Goal: an electron affinity of 4.556 eV (within 0.030 eV) for MgHgSe2 (R3m), reached by changing the thickness of a film with (11-20) faces. Calculations were done with PBEsol in GPAW. The possible settings were 4.3, 6.4, 8.6 and 10.7 Å, and runs were restricted to these.

The search began at 8.6 Å. The result was 4.441 eV. The value fell short of the target. To find the direction, we added a run at 4.3 Å and obtained 3.908 eV. This moved away from the target. We went to the other side, to 10.7 Å, and got 4.542 eV. This was close enough to 4.556 eV, which ended the search after three runs.